Our target is an electron affinity of 4.60 eV, within 0.09 eV, among 14 films with (010) faces. The electron affinity is calculated one crystal at a time with PW91 in SIESTA. The structures used here had already been relaxed with PBE. The table lists the band gap of each candidate, as known from earlier calculations.

```
candidate             crystal structure                     film  band gap (eV)
Si4GeSn(010)                       Imm2          6.1 Å, H-capped           1.13
Ge2SnTe2Se(010)                      Cm                    8.5 Å           0.80
CoP2(010)                        P2_1/c                    5.5 Å           0.37
Si3Ge4Sn2C(010)                      Cm                    3.9 Å           0.68
AlGaInAs3(010)                        –  10 Å, As at the surface           0.88
HfVO4(010)                           Pc                    9.9 Å           0.16
GeSnO4(010)                        Cmmm                   10.0 Å           0.75
YScInN3(010)                       Imm2                    7.1 Å           1.19
Al5Ga5In5As9P6(010)                   –   10 Å, P at the surface           0.86
Sc2Se3(010)                        Pnma                    3.8 Å           2.14
BaAu2PbO4(010)                     C2/m                    3.8 Å           0.58
Ti2N2O(010)                      Cmc2_1                    6.1 Å           2.09
Al5Ga5In5Sb6As9(010)                  –  10 Å, Sb at the surface           0.35
GeSe2(010)                         Fdd2                   16.1 Å           1.03
```

Earlier results for films with (010) faces show that those with a larger band gap mostly have a smaller electron affinity. We use this to guide the choice.

First up is Si4GeSn(010), with an electron affinity of 3.52 eV. The value is too low. Going to a smaller band gap, the next candidate is BaAu2PbO4(010) at 0.58 eV, giving 4.66 eV. That matches 4.60 eV within the tolerance, so this crystal is our answer.